## Finding the right biaxial strain in the (001) plane for the band gap of ZnAl2O4 (spinel)

For ZnAl2O4 (spinel), we want a band gap of 3.89 eV (within 0.01 eV) and ask which biaxial strain in the (001) plane gives it. Calculations with PBE in VASP were used to find out. Our choice was restricted to the settings we could actually run, which were -2.4, -1.6, -0.8 and 0 %.

The first run, at 0 %, gives 3.84 eV. The value from the first run, at the extreme setting, was too low. With only one direction left to go, we moved on to -1.6 %. This run gave 3.94 eV.

Drawing a straight line through the last two results puts the target near -0.80 %, so we ran the closest available setting, -0.8 %, and got 3.89 eV. That lies within the tolerance of the target, so no more runs are needed.